This section looks for the biaxial strain in its plane that gives Tl2O (single layer) a band gap of 0.82 eV, allowing a tolerance of 0.02 eV. The calculations were carried out with PBEsol+SOC in FLEUR. All structures had first been relaxed with r2SCAN, and these relaxed structures were then used for the calculations. Because the available runs cover just -3, -1.5, 0, +1.5 and +3 %, the question can only be answered to the resolution of these settings.

The first run, at -1.5 %, gives 0.72 eV. This is too low. One result is not enough to tell which way to move, so a second run was done at -3 %, and it gives 0.61 eV.

A straight line through the last two runs reaches the target at about -0.1 %. The nearest available setting is 0 %, which gives 0.82 eV. This is within the tolerance, so the search ended here.

The runs are set out below in the order they were done.

| strain (%) | band gap (eV) |
|---|---|
| -1.5 | 0.72 |
| -3 | 0.61 |
| 0 | 0.82 |